# On the biaxial strain in the (10-10) plane required for a given volume per atom of Cr2AlC (P6_3/mmc)

To find the biaxial strain in the (10-10) plane at which Cr2AlC (P6_3/mmc) has a volume per atom of 10.477 Å³ (within 0.030 Å³), I ran a series of PBEsol calculations in Quantum ESPRESSO. No settings other than -2, -1, 0, +1 and +2 % can be used for the runs.

At 0 %, the calculation gives 10.784 Å³. Because stretching a crystal usually gives it more volume, and the current value is too high, the appropriate next step is -1 %. The run there gives 10.622 Å³. Drawing a straight line through the two most recent points puts the target near -1.9 %, so the next run is at -2 %, the closest setting available, and it yields 10.471 Å³. This meets the target within the tolerance. The search is complete after three runs.